Y2SiGeO7 (Cm): setting the volume per atom by means of the biaxial strain in the (010) plane

To determine the biaxial strain in the (010) plane at which Y2SiGeO7 (Cm) attains a volume per atom of 13.69 Å³, within 0.02 Å³, a series of PBE calculations was carried out in VASP. Only the settings -1.5, -0.75, 0, +0.75 and +1.5 % can be examined, as the runs are restricted to these values.

The first calculation, at 0 %, gives 13.89 Å³.

It is known that stretching a crystal usually gives it more volume. As the result so far was too high, the search continued with −1.5 %, yielding 13.70 Å³.

This lies within the tolerance, and the search ended there.